The task is to find the thickness of a film with (11-20) faces at which Cd2TeSe (P3m1) has a band gap of 1.174 eV, within 0.030 eV. The runs use PBE in Quantum ESPRESSO. The crystal structures were relaxed beforehand with another method, PBEsol. The setting must be one of 6.7, 8.9, 11.1 and 13.3 Å, as no other runs are possible.

A first calculation at 6.7 Å yields 1.740 eV. At the outermost setting the value was already too high. The remaining settings therefore all lie on one side, and 8.9 Å comes next, giving 1.559 eV. Since the last step helped but fell short, 11.1 Å comes next. It gives 1.311 eV. Further in the same direction, at 13.3 Å, the result is 1.165 eV. That result is close enough to the target of 1.174 eV, and the search stops after four runs.